## Finding the pressure that gives BaZrO3 (cubic perovskite) a wanted maximum zone-centre phonon frequency without LO shift

Question: at what pressure is the maximum zone-centre phonon frequency without LO shift of BaZrO3 (cubic perovskite) equal to 556 cm⁻¹, within 4 cm⁻¹? Method: PBE calculations with VASP 6.6.1. The choice is limited to 0, 3, 6 and 12 GPa, the only settings at which runs can be made.

We start at 6 GPa and get 516 cm⁻¹.

The value is too low. With only one run we cannot yet tell which direction raises it, so a second run follows at 0 GPa: 470 cm⁻¹.

Draw a straight line through the last two results: it hits the target near 11.2 GPa. The nearest setting we can use is 12 GPa, and it gives 558 cm⁻¹.

This meets the target within the tolerance, and the search ends.